The biaxial strain in the (001) plane is sought at which TiNbO4 (I-4m2) has a density of 4.48 g/cm³, with a tolerance of 0.01 g/cm³. Calculations with PBE in VASP 6.6.1 decide the question. Only the settings 0, +1.2, +2.4 and +3.6 % can be computed.

The first run, at 0 %, gives 4.51 g/cm³. Present result: too high. Relevant relation: stretching a crystal usually lowers its density. Next setting: +2.4 %. Result at +2.4 %: 4.45 g/cm³. From the last two runs a linear estimate gives about +1.2 %, so the next run is at +1.2 %, the nearest setting to it. It returns 4.48 g/cm³. The tolerance is met, and no further runs are needed. The search took three runs.